We want the strain along the line at right angles to a shortest lattice vector under uniaxial stress at which MoS2 (single layer) has a band gap of 1.832 eV, give or take 0.008 eV, and find it with LDA in SIESTA 5.4.2. The runs are restricted to -1.6, -0.8, 0, +0.8 and +1.6 %. No other settings can be used.

Starting at 0 %, the result is 1.872 eV. The value is too high, but one run alone does not tell us which way to move. A second run at −0.8 % gives 1.911 eV.

The linear estimate based on the last two results is about +0.82 %, so the next run is at +0.8 %, the nearest available setting. It gives 1.834 eV. That is close enough to the target of 1.832 eV, and the search stops after three runs.